# Ni8Si7Ge (Cm): biaxial strain in the (001) plane required for a given in-plane stress

For Ni8Si7Ge (Cm), the biaxial strain in the (001) plane giving an in-plane stress of −3.47 GPa, to within 0.50 GPa, was sought through a series of calculations with PBEsol in the unnamed code. At no setting other than -1.6, -0.8, +0.8 and +1.6 % was a run possible.

The first run, at −0.8 %, gave −2.27 GPa. It was known that more stretching needs more tensile stress. As the value was too high, −1.6 % was chosen next, and it gave −4.64 GPa. −1.6 % and −0.8 % were neighbouring settings, and the target of −3.47 GPa lay between their results, but neither result was within the tolerance. The closer one came from −1.6 %, with −4.64 GPa. A straight line between the two results reached −3.47 GPa at about −1.21 %.